This search looks among 8 crystals of space group I-4 for one whose effective electron mass is 0.77 mₑ within 0.02 mₑ, calculating candidates one by one with LDA in SIESTA. The crystal structures used here had been relaxed beforehand with a different method, PBE.

The candidates and their band gaps, known from earlier calculations, are listed below.

```
candidate,band gap (eV)
SrCaTiSnO6,2.741
YMg4NbO8,2.980
Mg4ScNbO8,3.377
ZrHfSiGeO8,3.864
ZrSi5N8,3.117
ZrHfGe2O8,3.700
HfSi5N8,3.206
Mg4NbInO8,2.523
```

Earlier results for crystals of space group I-4 show that those with a larger band gap mostly have a larger effective electron mass, and this guided the choice of candidates. The first calculation, for YMg4NbO8, yields 0.52 mₑ. To raise the result, we choose a crystal with a larger band gap, Mg4ScNbO8 at 3.377 eV, which gives 0.55 mₑ. This is too low, so a crystal with a larger band gap comes next: ZrHfGe2O8, whose band gap is 3.700 eV. It gives 0.78 mₑ. The search thus ends with this crystal as the one that was sought.